Which biaxial strain in the (0001) plane gives In8TeSe6S (R3m) the minimum direct gap we want?

At which biaxial strain in the (0001) plane does the minimum direct gap of In8TeSe6S (R3m) reach 0.737 eV, within 0.040 eV? I answer this with PBE+D3(BJ) calculations in Quantum ESPRESSO 7.5. I can only run the calculations at -3, -2, -1 and 0 %, so the answer must be picked from these settings.

The first calculation is at 0 %. It gives 0.320 eV. My first run already used a setting at one end of the range, and its value came out too low. That leaves only settings on one side, so I try -2 % next. It gives 0.667 eV.

That step was in the right direction, though too small. At -3 %, further along, I get 0.845 eV. The target of 0.737 eV falls between the results of the neighbouring settings -3 % and -2 %, and neither lies within the tolerance. So I end without a match and note -2 % as the closest, with 0.667 eV. Drawing a straight line between the two results, I estimate about -2.4 %.

The following table gathers the runs described above, listed in the order I ran them.

```
strain (%)  minimum direct gap (eV)
0                             0.320
-2                            0.667
-3                            0.845
```